Here is how I searched the 13 crystals that contain zirconium for one with a formation energy of -0.567 eV/atom, to within 0.100 eV/atom. Each formation energy was calculated separately with MACE-MPA-0 in MACE.

For each candidate, the mean nearest-neighbour distance is known from earlier calculations. Here they are:

```
candidate   structure  mean nearest-neighbour distance (Å)
Zr3C           P6_322                                 2.30
Zr4Nb2CN5       P-3m1                                 2.26
Ba2ZrO4        I4/mmm                                 2.29
ZrPtP2Cl2        P2/m                                 2.42
ZrTiSn2O6       Fm-3m                                 2.16
ZrCdSeO2       P4/mmm                                 2.38
ZrNb2WN4         P3m1                                 2.21
Zr3TiS8         I-42m                                 2.46
ZrRuN2           R-3m                                 2.19
ZrAlWC         P6_3mc                                 2.32
ZrTaVSi6           P2                                 2.54
BaSrZrHfO6     P4/mmm                                 2.26
ZrHf3Al12        Amm2                                 2.81
```

Earlier results for crystals that contain zirconium show that those with a larger mean nearest-neighbour distance mostly have a higher formation energy, and I used this to guide the choice.

The first candidate was ZrTiSn2O6, with a formation energy of -2.375 eV/atom.

This was too low, which called for a larger mean nearest-neighbour distance. I chose ZrPtP2Cl2 at 2.42 Å, and the result was -0.561 eV/atom.

That makes this crystal the one being looked for, and the search stops here.